We looked for the share of As replaced by P at which Ca3AsN (Pnma) has a formation energy of -1.1711 eV/atom, to within 0.0020 eV/atom, using PBEsol in ABINIT 10.8.3. Calculations could be set up at 0, 25, 50, 75 and 100 % and at no other settings.

At 75 %, the first calculation gave -1.1532 eV/atom. The value was above the target. Since the direction was not yet known, we tried 100 % next and got -1.1458 eV/atom. The last two runs, joined by a straight line, pointed to about 15 %. The next run was at 25 %, the nearest available setting, and gave -1.1711 eV/atom. The target was met at 25 % with -1.1711 eV/atom.